Progress on adjusting biaxial strain in the (001) plane to bring the volume per atom of Fe2Co3Pt3 (P4mm) to a target value

For Fe2Co3Pt3 (P4mm), the task is to tune the biaxial strain in the (001) plane until the volume per atom is 12.375 Å³, within 0.003 Å³. Each setting is calculated with EAM in LAMMPS. The available settings are 0, +0.8, +1.6 and +2.4 %, and any answer must come from this list.

The first run, at 0 %, gives 12.382 Å³.

The first run already used the setting at the end of the range, and its value came out too high. Only settings on one side remain, so the next run used +0.8 %, which gave 12.374 Å³.

That meets the target of 12.375 Å³ within the tolerance, which ends the search after two runs.